Magnetocrystalline anisotropy per volume of CrRh3 (Cu3Au type) as a function of biaxial strain in the (001) plane

The question here is at which biaxial strain in the (001) plane the magnetocrystalline anisotropy per volume of CrRh3 (Cu3Au type) reaches 0.058 MJ/m³, within 0.003 MJ/m³. We answer it with calculations using PBEsol in GPAW 26.7.0. Keep in mind that runs exist for -2, -1, 0, +1 and +2 % only.

We start at 0 %, which gives 0.000 MJ/m³. That is too low, and one run alone does not show which way to go, so a second run is made at +1 %. It gives -0.085 MJ/m³.

From a linear estimate based on the last two runs, the target should lie at about -0.7 %. Running at -1 %, the closest available setting, gives 0.059 MJ/m³. That is close enough to the target of 0.058 MJ/m³, and the search ends after three runs.